Which strain along [11-20] under uniaxial stress gives Co8RhRu (P3m1) a density of 9.653 g/cm³, within 0.009 g/cm³? Runs with MACE-MPA-0 in MACE 0.3.16 are used to find it. Runs are available only at -2, -1, 0, +1 and +2 %.

The first run, at 0 %, gives 9.558 g/cm³. The last result was too low. The next setting was chosen on the side indicated by a known effect. That effect is that stretching a crystal usually lowers its density. With -1 %, the value is 9.603 g/cm³. A straight line through the last two runs reaches the target at about -2.1 %. The nearest available setting is -2 %. It gives 9.649 g/cm³. The value 9.649 g/cm³ at -2 % lies within the tolerance. The target of 9.653 g/cm³ is reached.